The aim is to find the strain along [1-100] under uniaxial stress at which the volume per atom of SiGe (wurtzite) comes to 21.160 Å³, within 0.020 Å³. Calculations with Tersoff in LAMMPS are used for this. Runs can be carried out at the following settings only: -2, -1, 0, +1 and +2 %.

The search begins at +2 %, with a result of 21.515 Å³. The value obtained is too high. Physically, stretching a crystal usually gives it more volume. The search accordingly proceeds to 0 %, with a result of 21.272 Å³. By a linear estimate from the last two runs, the target lies near -0.9 %. The closest available setting, -1 %, gives 21.154 Å³. The target is 21.160 Å³, and this result falls within the tolerance. The search ends after three runs.